I searched 11 crystals of three elements for a band gap of 5.283 eV within 0.300 eV. The band gap of each candidate was computed individually with mBJ in VASP 6.6.1. All structures had first been relaxed using LDA.

The candidates and their known mean atomic masses are as follows.

```
candidate         structure  mean atomic mass (u)
Li2MnO3                C2/m                 19.47
LiNbO3                  R3c                 29.57
Na2SeO4                Fddd                 26.99
LiGaO2               Pna2_1                 27.17
Hg3SeS2                P3m1                124.14
LiGaO2               P4/mmm                 27.17
In3BN4                   Cm                 51.41
HfSi2O6                C222                 36.74
WSb2O6                 Aea2                 58.15
SnSiO3                 Amm2                 38.96
RbMgF3     cubic perovskite                 33.35
```

Earlier results for crystals of three elements show that those with a higher mean atomic mass mostly have a smaller band gap, and I used this to guide the choice.

A first calculation for HfSi2O6 gave 8.028 eV. This is too high, so I turned to a crystal with a higher mean atomic mass: In3BN4, whose mean atomic mass is 51.41 u. It gave 0.887 eV. I estimated the required mean atomic mass at about 42.38 u with a straight line through the last two points. SnSiO3, at 38.96 u, was the closest match left and gave 2.091 eV. The search produced no crystal with the desired property. The closest value, 8.028 eV, was obtained for HfSi2O6. According to the computed results and the selection rule, a suitable crystal should have a mean atomic mass between 36.74 u and 38.96 u, but none of the candidates still untried has a mean atomic mass in that range.